## Log: lattice parameter c of ZrVN2 (R-3m) as a function of pressure

Target for ZrVN2 (R-3m): a lattice parameter c of 14.732 Å, within 0.006 Å. I change the pressure and calculate each setting with r2SCAN in VASP. Runs are possible at 0, 2, 4, 6 and 8 GPa and at no other setting.

The first run, at 4 GPa, gives 14.699 Å. The current value is too low, and pressure usually shortens the lattice parameters. That points me to 0 GPa, which came out at 14.765 Å. A straight line through the last two runs reaches the target at about 2.0 GPa. The nearest setting available is 2 GPa, which gives 14.731 Å. This is within tolerance, so the search ends after three runs.